### Selecting from crystals of space group Cm on the basis of volume per atom

The aim is to identify, from 11 crystals of space group Cm, a crystal whose volume per atom equals 23.97 Å³ with a tolerance of 0.80 Å³. Candidates are calculated one after another with r2SCAN in VASP.

The candidates and their known values of the mean atomic mass are given in the following table.

```
candidate   mean atomic mass (u)
HfW3Si5                     96.7
BaMgCl2F2                   45.1
Ta3Nb4VN8                   67.3
Cd4Te3Se                   113.9
Y3Sc2Ga3N8                  42.4
TaNbMo2As8                  88.8
MgSiO3                      20.1
Si3Ge5C2                    47.1
ZnCd2HgS4                   77.4
Mg2SiSnO6                   29.1
GeBi2Te2S2                 115.7
```

Among crystals of space group Cm, previous calculations show that a higher mean atomic mass generally accompanies a larger volume per atom. The selection is informed by this correlation.

For the first candidate, BaMgCl2F2, the calculated volume per atom is 21.16 Å³. Since the result lies below the target, the next candidate should have a higher mean atomic mass. The choice is Si3Ge5C2 (47.1 u), giving 17.02 Å³. With Si3Ge5C2, the result diverges from the target despite the rule of thumb, suggesting that factors other than the mean atomic mass also play a role. The search goes on. With the value too low, a higher mean atomic mass is sought, and ZnCd2HgS4 (77.4 u) is selected. It returns 24.02 Å³. The target is reproduced within the tolerance, and this crystal is accordingly selected.